### Finding the pressure that gives MgZn2O3 (P3m1) the minimum direct gap we want

Our task is to find the pressure at which MgZn2O3 (P3m1) has a minimum direct gap of 1.246 eV, within 0.006 eV. We shall do this by running PBE calculations in GPAW 26.7.0. Runs are possible at 0, 2, 4 and 6 GPa, and at no other settings in between or beyond these.

We begin at 0 GPa, which gives 1.230 eV. Our first run sat at one end of the range of settings, and the value it gave was too low. The only way forward is towards the other end, so we try 2 GPa next and obtain 1.259 eV. So no available setting is close enough. The target of 1.246 eV lies between the results of the neighbouring settings 0 GPa and 2 GPa, both outside the tolerance. We report 2 GPa as the closest, with 1.259 eV, and note that a straight line between the two results reaches the target at about 1.1 GPa.